Calculations with HSE03 in VASP 6.6.1 were used to find the thickness of a film with (110) faces at which the electron affinity of MgO (rock salt) came to 2.366 eV, to within 0.003 eV. Structural relaxation had been done beforehand with PBE. Runs were available for 4.5, 10.5, 16.5 and 22.5 Å, and only for these.

Starting at 10.5 Å, the calculation returned 2.420 eV.

The value was above the target. With one run only the direction was unknown, so 16.5 Å was tried next, giving 2.368 eV.

Since this met the target within the tolerance, the search was complete after two runs.